Selection of a crystal with a target mean nearest-neighbour distance from crystals of space group P-6m2

Among 12 crystals of space group P-6m2, the one with a mean nearest-neighbour distance of 2.3275 Å, within 0.0200 Å, is sought. The mean nearest-neighbour distance is calculated with r2SCAN in the unnamed code for one candidate at a time. Before the search, the mean atomic mass of each candidate is already available, as shown in the following table.

```
candidate	mean atomic mass (u)
Zr2Mo3N5	54.0
MgCuO2	30.0
Ta4NbP5	97.2
TiCu2Mo	67.7
WMo2C3	68.6
TlAgTe	146.6
Nb4SeS3	68.3
CuIr3	160.1
La2GaInNi8	77.7
SiGe3	61.5
TiNb2N3	45.9
MnFe3	55.6
```

For crystals of space group P-6m2, it is known from earlier results that a higher mean atomic mass is mostly accompanied by a larger mean nearest-neighbour distance. This trend is used to select the next candidate. For TiCu2Mo, the first candidate, the calculated mean nearest-neighbour distance is 2.6591 Å. A lower mean atomic mass is sought in the next candidate because the last result lies above the target. This leads to TiNb2N3, with 45.9 u, which gives 2.1930 Å. From the last two results, a linear estimate points to a mean atomic mass of roughly 52.2 u. Among those left, Zr2Mo3N5 is closest with 54.0 u. It returns 2.1970 Å. A higher mean atomic mass is sought in the next candidate because the last result lies below the target. This leads to SiGe3, with 61.5 u, which gives 2.4127 Å. This result is above the target, so a crystal with a lower mean atomic mass is taken next: MnFe3, whose mean atomic mass is 55.6 u. It gives 2.3897 Å. The search was concluded without a match after five runs. Based on the results obtained and the rule used to guide the search, the sought crystal is expected to have a mean atomic mass between 54.0 u and 55.6 u, but none of the untried candidates falls within this range. The closest result was obtained for MnFe3, with 2.3897 Å.